The task is to find the biaxial strain in the (110) plane at which CdO (rock salt) has a density of 8.406 g/cm³, to within 0.010 g/cm³. Calculations with WC, run in SIESTA, are used for this. The setting can take only the values -1, 0, +1 and +2 %, and each run uses one of these.

Starting at +2 %, the calculation gives 8.165 g/cm³. So far the value is too low. It is known that stretching a crystal usually lowers its density. The search therefore moves to +1 %, with the result 8.248 g/cm³. The last two results, joined by a straight line, meet the target at about −0.9 %. At −1 %, the available setting closest to this, the result is 8.409 g/cm³. This is within the tolerance, so the search ends.